## The biaxial strain in the (001) plane at which GaN (zinc blende) reaches a target minimum direct gap

At which biaxial strain in the (001) plane does the minimum direct gap of GaN (zinc blende) come to 1.514 eV, within 0.020 eV? We determine this with PBE in FLEUR. For the structures, we rely on a prior relaxation with PBEsol. Only the settings -2.4, -1.2, 0, +1.2 and +2.4 % are open to calculation.

The first run, at 0 %, gives 1.780 eV.

This lies above the target, and a single run does not show which way to go, so we make a second run at -1.2 %, which gives 1.810 eV.

We reverse direction and run at +1.2 %, since the last step leads away from the target. This yields 1.635 eV.

From a linear estimate through the last two runs, the target lies at about +2.9 %. The closest setting we can use is +2.4 %, which gives 1.500 eV.

The result meets the target within the tolerance, and the search stops after four runs.